Here the goal is a density of 4.75 g/cm³ for Ga3In2As2P3 (Cm), within 0.01 g/cm³, and the setting to vary is biaxial strain in the (100) plane. All runs use PBE in CP2K. As for the grid, it covers -2.25, -1.5, -0.75 and 0 % and nothing in between, since no other settings could be run.

The first run, at 0 %, gives 4.65 g/cm³. Here the physics helps: stretching a crystal usually lowers its density. With the current value too low, the search moves to −0.75 %, giving 4.70 g/cm³. From a linear estimate through the last two runs, the target should be near −1.50 %. The closest available setting, −1.5 %, gives 4.75 g/cm³. That matches 4.75 g/cm³ within tolerance, so the search is done.

Below is each run mentioned above, listed in the order it was made.

```
strain (%)  density (g/cm³)
0                      4.65
−0.75                  4.70
−1.5                   4.75
```